The study seeks the strain along [1-100] under uniaxial stress at which NaYbSe2 (R-3m) has a density of 5.924 g/cm³, within 0.004 g/cm³. We run PBE in VASP 6.6.1 to find it. Runs are available at -3, -2, -1 and 0 % and at no other setting.

The search begins at 0 %, which gives 5.833 g/cm³. It is known that stretching a crystal usually lowers its density. As the present result is too low, the search continues with -2 % and finds 5.893 g/cm³.

A straight line through the last two runs reaches the target at about -3.0 %. The nearest available setting, -3 %, gives 5.922 g/cm³. This is within the tolerance, so the search ends.